This memo reports a search among 10 crystals of space group R3m for one with a volume per atom of 23.4 Å³, to within 1.0 Å³. Candidates are calculated one after another with PBE using CP2K 2026.2. Already available for all candidates is the mean atomic mass, shown below.

\begin{tabular}{lr}
\hline
candidate & mean atomic mass (u) \\
\hline
HgSnBi2 & 184.31 \\
Si9Ge5 & 43.99 \\
ZnSiN2 & 30.37 \\
Ga4Sb3As & 89.89 \\
VWCS & 69.71 \\
Hg2BiBr & 172.52 \\
Si3SnO8 & 27.58 \\
Cd5Se2S3 & 81.62 \\
Ga2B2Sb3P & 69.67 \\
GeSiC2 & 31.18 \\
\hline
\end{tabular}

For crystals of space group R3m, earlier results link a higher mean atomic mass to a larger volume per atom in most cases. The choice of candidates follows that trend.

GeSiC2 was calculated first and gives 11.4 Å³.

Next, Ga4Sb3As, picked for its higher mean atomic mass of 89.89 u because the last value was too low. It returns 28.7 Å³.

A straight line through the last two results puts the target at a mean atomic mass of about 71.90 u. Of the remaining candidates, VWCS comes nearest (69.71 u), and it gives 12.4 Å³.

Drawing a straight line through the last two points places the target near a mean atomic mass of 83.33 u. Cd5Se2S3 (81.62 u) is nearest among those left and gives 27.8 Å³.

Search status: closed without a match. Based on the results so far and the rule guiding the search, the wanted crystal should have a mean atomic mass between 69.71 u and 81.62 u. None of the untried candidates falls in that range. The closest result was that of Cd5Se2S3, at 27.8 Å³.